The biaxial strain in the (010) plane at which the mean nearest-neighbour distance of Co3Ir2Si10 (R-3m) reaches 2.277 Å, within 0.002 Å, is sought by calculations with PBEsol in the unnamed code. No settings other than -2.4, -1.6, -0.8 and 0 % can be used for runs.

The search is started at 0 %, where 2.300 Å is obtained. The value obtained so far is too high. Since stretching a crystal usually moves its atoms apart, −0.8 % was run next, and 2.291 Å was obtained. By linear estimate, the target should be reached at about −2.04 %. The next run is therefore made at −2.4 %, which gives 2.271 Å. From a straight line through the two most recent results, the target is expected near −1.92 %. At −1.6 %, the closest available setting, 2.281 Å is obtained. Neither −2.4 % nor −1.6 % gives a result within the tolerance, although the target of 2.277 Å lies between them and no setting exists between the two. The best of them is −1.6 %, at 2.281 Å. A straight line between their results meets 2.277 Å at about −1.92 %.